Determination of the biaxial strain in the (100) plane that gives AlIn3Sb4 (Pmm2) the required volume per atom

Calculations with PBEsol in GPAW 26.7.0 are carried out at several settings of biaxial strain in the (100) plane in order to determine where the volume per atom of AlIn3Sb4 (Pmm2) reaches 33.2 Å³, within 0.1 Å³. Runs can be carried out at -1.5, -0.75, 0, +0.75 and +1.5 % only.

The search begins at 0 %, where the result is 32.8 Å³.
The present value is too low. As stretching a crystal usually gives it more volume, the appropriate next setting is +1.5 %. The calculation at this setting gives 33.5 Å³.
Fitting a straight line to the two most recent runs gives an estimate of about +0.86 %. The nearest setting that can be used is +0.75 %, where the result is 33.2 Å³.
This is sufficiently close to 33.2 Å³, and the search concludes at this point.